At what strain along [001] under uniaxial stress does the density of LuVO4 (I4_1/amd) come to 6.226 g/cm³, within 0.005 g/cm³? The runs below, done with PET-MAD-S 1.6 in UPET, answer this. I should say that runs are possible at -1.2, 0, +1.2 and +2.4 % and at nothing in between.

The first run was at -1.2 %, with a result of 6.331 g/cm³. The value so far is too high. Since stretching a crystal usually lowers its density, the next setting belongs on the side that corrects this, so I tried 0 %, which gives 6.295 g/cm³.

Drawing a straight line through the last two results puts the target at roughly +2.3 %. The closest setting I could use was +2.4 %, and it gave 6.228 g/cm³. That meets the target within the tolerance, so there was no need to go further. In all, the search used three runs.